Selecting from crystals of space group R-3c by minimum direct gap

This search goes through 12 crystals of space group R-3c to find a minimum direct gap of 1.3 eV, within 0.3 eV. One candidate is calculated at a time, using G0W0@PBEsol in VASP. Before these calculations, the structures had been relaxed with PBEsol. The candidates and their known mean atomic masses are as follows.

| candidate | mean atomic mass (u) |
|---|---|
| In2S3 | 65 |
| Sc2O3 | 28 |
| In2O3 | 56 |
| InF3 | 43 |
| ZnSiO3 | 28 |
| GaF3 | 32 |
| Al2O3 | 20 |
| ScBO3 | 21 |
| AlInO3 | 38 |
| AlF3 | 21 |
| AlH3 | 8 |
| Ga2O3 | 37 |

Previous results for crystals of space group R-3c suggest a link: a higher mean atomic mass mostly comes with a smaller minimum direct gap. The choice of candidates follows this.

The first candidate is InF3. Its minimum direct gap comes out as 7.5 eV.

The value lies above the target, so the next candidate needs a higher mean atomic mass. In2S3, with 65 u, gives 1.4 eV.

That matches the target of 1.3 eV, so this is the crystal sought. The search stops here.